# Adjusting strain along [0001] under uniaxial stress to reach a target electronic permittivity in GaCuO2 (R-3m)

The task is to find the strain along [0001] under uniaxial stress that brings the electronic permittivity of GaCuO2 (R-3m) to 6.049 within 0.005. To this end, calculations were performed with LDA in the unnamed code. The runs are restricted to -0.8, 0, +0.8 and +1.6 %, and no other settings are available.

The initial run was made at 0 % and produced 5.984.

The value falls short of the target, but from one run it cannot be told which way to go. A second calculation at +1.6 % was carried out for this reason and yielded 6.052. The tolerance is met, and the search is accordingly closed.